This entry determines, by calculations with PBE+D3(BJ) in VASP, the number of layers that brings the band gap of MgCdCl4 (C2/m) to 4.04 eV within 0.01 eV. The settings open to calculation are restricted to 1, 2, 3 and 5 layers.

The first calculation, at 1 layer, yields 4.23 eV.

At the extreme setting used first, the value was too high. This leaves only the settings on one side to be tried. The run at 3 layers gives 4.04 eV. This falls within the tolerance of the target, so the search ends.